## Locating a prescribed band gap among crystals that contain titanium

Question: which of the 15 crystals that contain titanium has a band gap of 1.385 eV, within 0.100 eV? The band gap is calculated with HSE03 in VASP 6.6.1, one candidate at a time. All structures were first relaxed with LDA. Candidates and their known mean atomic mass:

| candidate | mean atomic mass (u) |
|---|---|
| MgTiBi2O6 (R3) | 58.6 |
| ZrHfTi2O8 (C222) | 41.1 |
| Ba2TiPbO6 (Amm2) | 62.6 |
| BaTiO3 (cubic perovskite) | 46.6 |
| HfTiO4 (I-4m2) | 48.4 |
| Ba2TiSnO6 (Fm-3m) | 53.7 |
| ZrTiO4 (I-4m2) | 33.8 |
| ZrHf2TiSe8 (P-42m) | 94.0 |
| HfTiO4 (P2/c) | 48.4 |
| PbTiO3 (P4mm) | 60.6 |
| TiO2 (C2/m) | 26.6 |
| ZrHf2TiO8 (P-42m) | 52.0 |
| MgTiO3 (R-3) | 24.0 |
| Ba2ZrTiO6 (Amm2) | 51.0 |
| ZrHf2TiS8 (P-42m) | 62.7 |

Earlier results for crystals that contain titanium show that those with a higher mean atomic mass mostly have a smaller band gap. This guides the choice among the candidates. For HfTiO4 (P2/c), the first candidate, the band gap is 4.282 eV. Too high. Next candidate, higher in mean atomic mass: ZrHf2TiSe8 (94.0 u), with 0.807 eV. Too low, so a crystal with a lower mean atomic mass is next: ZrHf2TiS8, with mean atomic mass 62.7 u. It gives 1.326 eV. This meets the target of 1.385 eV, so the search ends with this crystal.